The minimum optical phonon frequency of 10 crystals of three elements is not yet known. One with 127 cm⁻¹, within 5 cm⁻¹, is wanted. They are calculated one at a time with PET-OMat-S+D3(BJ) in UPET 0.3.1.

For each candidate, the volume per atom is already known from earlier calculations. The values follow.

```
candidate  structure  volume per atom (Å³)
Hg4Te3Se       P-43m                  33.8
InCuO2          R-3m                  13.9
Cd2HgS3        I-4m2                  25.4
AlIn2N3        P-3m1                  11.2
SnPbCl6           R3                  29.4
ScNbSi2       Pmn2_1                  16.0
SiSeS           P3m1                  19.8
Hf3Si3N8        Imm2                  11.3
CuSi2P3         Imm2                  17.5
WMo4S10           Cm                  17.5
```

Earlier results on crystals of three elements give a trend. Where the volume per atom is larger, the minimum optical phonon frequency is mostly lower. The choice of candidate follows it.

The search starts with SnPbCl6. The result is 41 cm⁻¹. The value is too low. So the next pick is CuSi2P3, whose volume per atom is smaller, at 17.5 Å³. It gives 93 cm⁻¹. The result is below the target, so a crystal with a smaller volume per atom comes next. This is InCuO2, with 13.9 Å³. Its result is 124 cm⁻¹. This crystal is the one sought. No further candidates need checking.